For LuScTa2O8 (P2) we are looking for the biaxial strain in the (001) plane that gives an in-plane stress of 4.0 GPa, with a tolerance of 0.4 GPa. The calculations use MACE-MPA-0 in MACE. Keep in mind that runs are possible only at -1.6, -0.8, +0.8 and +1.6 %, and at no other setting.

First we try +0.8 %. The result is 2.1 GPa.

The value so far is too low. We know that more stretching needs more tensile stress, so the next setting should be on the side this points to. That is +1.6 %, and it gives 4.0 GPa.

That is within the tolerance of the target, so the search ends here.